To find at which biaxial strain in the (001) plane the in-plane stress of CsBrF (I4/mmm) comes to 0.24 GPa, within 0.06 GPa, we ran calculations with PBE in SIESTA. Calculations can be run only at the following settings: -1.5, -0.75, +0.75 and +1.5 %.

At +1.5 %, the first calculation gives 0.52 GPa. So far the result is too high. It is known that more stretching needs more tensile stress, and this points to +0.75 % as the next setting. That run gives 0.27 GPa. That result is close enough to 0.24 GPa, and the search stops.